Finding the strain along [010] under uniaxial stress that gives YSc2Al2InN6 (C2) a chosen uniaxial stress

The question is at which strain along [010] under uniaxial stress the uniaxial stress of YSc2Al2InN6 (C2) reaches 2.254 GPa, within 0.500 GPa. Calculations with PBE in GPAW 26.7.0 answer it. The available runs are limited to -1.6, -0.8, +0.8 and +1.6 %.

The search starts at -1.6 %. This gives -5.337 GPa. So far the value is too low. It is known that more stretching needs more tensile stress. The search therefore moves to -0.8 %, which gives -2.573 GPa.

A straight line through the last two points crosses the target at about +0.60 %. The run at +0.8 %, the nearest setting, gives 2.388 GPa. That is within the tolerance, so no further run is needed.